This part of the data set records a search for the strain along [010] under uniaxial stress that brings the transverse strain of Al6GaInN8 (Pm) to 0.282 %, to within 0.060 %, using calculations with PBEsol in VASP 6.6.1. Calculations in this data set can be run only at -2.4, -1.2, +1.2 and +2.4 %, and no intermediate settings are available.

Starting at -2.4 %, the value obtained is 0.587 %.

The result up to here was too high. Given that a crystal that is stretched in one direction usually shrinks across it, the appropriate next setting was -1.2 %, and it gave 0.298 %. As this lies within the tolerance of the target, the search ended at this point.